The question here concerns CrWB8 (C2/m): what biaxial strain in the (100) plane brings its density to 6.639 g/cm³, give or take 0.020 g/cm³? Calculations with PBE, carried out in GPAW, provide the answer. The calculations, however, can only be carried out at -4.5, -3, -1.5 and 0 %, and at no other settings.

A first calculation at -4.5 % returns 7.135 g/cm³. The result up to this point is too high. It is known that stretching a crystal usually lowers its density, so the setting has to be shifted accordingly, and with -1.5 % the calculation gives 6.806 g/cm³. A linear estimate from the last two runs places the target at roughly 0.0 %, so the next run is at the nearest available setting, 0 %. It gives 6.649 g/cm³. This lies within the tolerance of the target, so the search ends here.